## Picking one crystal from crystals of space group Amm2 that contain rhodium by its formation energy

Goal: find which of 10 crystals of space group Amm2 that contain rhodium has a formation energy of -0.38 eV/atom, within 0.04 eV/atom. The formation energy is calculated for one candidate at a time with PBEsol in VASP 6.6.1.

Volume per atom of each candidate, from earlier calculations:

| candidate | volume per atom (Å³) |
|---|---|
| TaCu5RhMo | 13.0 |
| TiNbAl3RhRu4 | 13.9 |
| V3Rh5 | 13.2 |
| CoRh | 12.1 |
| La3Rh3SnSb2 | 22.2 |
| Al5Rh | 15.0 |
| Al7Co4CuRh2 | 12.1 |
| Co7Rh | 10.8 |
| Eu2Rh4Si3As | 16.8 |
| Al3NiPtRh | 13.1 |

In crystals of space group Amm2 that contain rhodium, volume per atom is a useful guide, since earlier results mostly pair a larger volume per atom with a lower formation energy.

First candidate: Eu2Rh4Si3As, with a formation energy of -1.04 eV/atom.

That is below the target, so the next candidate should have a smaller volume per atom: CoRh, whose volume per atom is 12.1 Å³. It gives 0.07 eV/atom.

A linear estimate from the last two results points to a volume per atom near 14.0 Å³. The closest remaining candidate is TiNbAl3RhRu4, at 13.9 Å³, which gives -0.68 eV/atom.

The last two results give a linear estimate of about 13.2 Å³ for the volume per atom. Among the remaining crystals V3Rh5 is closest, at 13.2 Å³. It gives -0.38 eV/atom.

Close enough to -0.38 eV/atom, so this crystal is the one looked for.